**Finding the biaxial strain in the (100) plane that gives MgZn3O4 (Cm) the wanted strain normal to the plane**

The question here is which biaxial strain in the (100) plane gives MgZn3O4 (Cm) a strain normal to the plane of 3.082 %, within 0.400 %, and we settled it with rigid-ion Morse calculations in LAMMPS. Calculations are available only at -2.4, -1.2, +1.2 and +2.4 %, so the answer is limited to these settings.

We started at +1.2 %, which gives −1.867 %.

So far the result is too low. Because a crystal that is stretched in a plane usually gets thinner across it, the search continued with −2.4 % and obtained 3.049 %.

This is within the tolerance, which ends the search after two runs.